A crystal with a maximum zone-centre phonon frequency without LO shift of 328.24 cm⁻¹ (tolerance 20.00 cm⁻¹) is sought among 9 crystals with the rock-salt structure. Each candidate is calculated in turn, using r2SCAN+rVV10 in VASP 6.6.1.

For reference, the bulk modulus of each candidate, known from previous calculations, is tabulated here.

```json
[
  {"candidate": "SnSb", "bulk modulus (GPa)": 61},
  {"candidate": "CdSe", "bulk modulus (GPa)": 74},
  {"candidate": "ZrAs", "bulk modulus (GPa)": 129},
  {"candidate": "TaC", "bulk modulus (GPa)": 344},
  {"candidate": "TiN", "bulk modulus (GPa)": 301},
  {"candidate": "PbTe", "bulk modulus (GPa)": 45},
  {"candidate": "ZrSi", "bulk modulus (GPa)": 118},
  {"candidate": "ScN", "bulk modulus (GPa)": 217},
  {"candidate": "ZrC", "bulk modulus (GPa)": 234}
]
```

In earlier results for crystals with the rock-salt structure, the maximum zone-centre phonon frequency without LO shift is mostly higher where the bulk modulus is higher. This was taken as a guide for the search among crystals with the rock-salt structure.

The first candidate is SnSb. Its maximum zone-centre phonon frequency without LO shift comes out as 78.84 cm⁻¹. This is too low, so a crystal with a higher bulk modulus is taken next: ScN, with 217 GPa. It gives 314.28 cm⁻¹. With this result the search ends, since this crystal is the one being looked for.